Among 11 crystals of space group R3m, one with a minimum direct gap of 1.385 eV, within 0.100 eV, was sought. Candidates were calculated one after another with rev-vdW-DF2, using VASP. The following table lists the mean nearest-neighbour distance of every candidate, as obtained in earlier calculations.

```
candidate  mean nearest-neighbour distance (Å)
Bi4Te3O3                                  2.70
Bi4Te3S3                                  2.97
CdPbSeS                                   2.84
YbGePI                                    2.78
MoH3F3                                    1.81
NaGaSeS                                   2.65
AlBN2                                     1.65
GaBAsP                                    2.10
GeS                                       2.56
ScSbTe2Se                                 2.88
YScIn2N4                                  2.32
```

Among crystals of space group R3m, a larger mean nearest-neighbour distance had mostly gone with a smaller minimum direct gap in earlier results. The choice was guided by this.

The calculation for MoH3F3, the starting candidate, gave 2.876 eV.

The value lay above the target, so YScIn2N4, with a larger mean nearest-neighbour distance (2.32 Å), followed. It gave 1.328 eV.

With this result the crystal sought was found, and no further candidates were calculated.